Among 8 films with (100) faces that contain nitrogen, the aim is an ionisation energy of 4.0 eV within 0.1 eV. Candidates are calculated one after another with r2SCAN in VASP. Known values of band gap, from earlier calculations, are collected in the table below for all candidates.

```
candidate     crystal structure    film  band gap (eV)
Au4IN(100)                I-4m2   3.6 Å            0.2
ScIn2N3(100)             Cmc2_1  16.0 Å            1.5
ZrBN2Cl(100)              I-4m2   7.8 Å            2.7
Sc3InN4(100)             I4/mmm   4.5 Å            1.6
Hf2N2O(100)                C2/m  11.1 Å            2.2
Ca2ZnN2(100)             I4/mmm   3.6 Å            0.6
AlGa2N3(100)               Imm2   9.5 Å            2.4
Sc2GaN3(100)             Cmc2_1   5.4 Å            1.3
```

Earlier results for films with (100) faces that contain nitrogen show that those with a larger band gap mostly also have a higher ionisation energy. This guides the choice of candidates.

The first candidate is Hf2N2O(100), with an ionisation energy of 4.9 eV. Since the result is too high, the next candidate has a smaller band gap. Sc3InN4(100), with 1.6 eV, gives 4.0 eV. This is the crystal that was looked for, and the search ends here.